Which of 12 crystals that contain titanium has a mean nearest-neighbour distance of 2.664 Å, within 0.020 Å? The mean nearest-neighbour distance is calculated for one candidate at a time, with PBE+D3(BJ) in GPAW.

Each candidate's mean atomic mass is known in advance:

```
candidate          mean atomic mass (u)
ZrTiTe4 (P-3m1)                     108
ZrTi2SnS8 (Pm)                       47
TiV3Se4S4 (P-6m2)                    54
ZrHfTiSnS8 (P2/m)                    58
TiPI (P3m1)                          69
Zr2TiSnTe8 (P2/m)                   114
Ti3TaTe8 (P-3m1)                    112
TiBrO (Pmmn)                         48
ZrTiTe2Se2 (P2/m)                    92
TiSeS (P6_3mc)                       53
TiSn2Se5S (P3m1)                     79
Ti2VTe3Se3 (P3m1)                    85
```

Known trend for crystals that contain titanium: mean atomic mass and mean nearest-neighbour distance mostly rise together. The choice of candidates follows this. Zr2TiSnTe8 is calculated first. It gives 2.818 Å. That is too high. Next comes a crystal with a lower mean atomic mass: Ti2VTe3Se3, at 85 u. It gives 2.587 Å. By a straight line through the last two points, the target lies at a mean atomic mass of about 95 u. The next pick is ZrTiTe2Se2 (92 u), which gives 2.659 Å. This crystal fits. The search is complete after three runs.